We look for the strain along [0001] under uniaxial stress that brings the transverse strain of MgZnO2 (R-3m) to 0.518 %, to within 0.050 %, calculating with rigid-ion Morse in LAMMPS 22 Jul 2025. Calculations were possible only at -2, -1, +1 and +2 %.

The search begins at +2 %, with a result of -0.442 %.
The value so far is too low. Since a crystal that is stretched in one direction usually shrinks across it, the next setting should lie on the side that corrects this, so we try -1 %, which gives 0.245 %.
Going by a straight line through the last two runs, the target lies at about -2.2 %. So the next run is at -2 %, the nearest possible setting, which gives 0.505 %.
With this result inside the tolerance, we can stop the search.